The aim is to find the biaxial strain in the (100) plane at which the density of Sr2HfTiO6 (P4/mmm) reaches 6.270 g/cm³, within 0.006 g/cm³. Calculations with CHGNet 0.3.0 in the chgnet package are used to answer this. Calculations are available only at -1.5, -1, -0.5 and 0 %, so the question can be answered only for these settings.

For the first run, at 0 %, the value obtained is 6.237 g/cm³.

It is known that stretching a crystal usually lowers its density. With the current value too low, the search therefore continues at -0.5 %, where the result is 6.273 g/cm³. In total two runs were needed, as this result falls within the tolerance.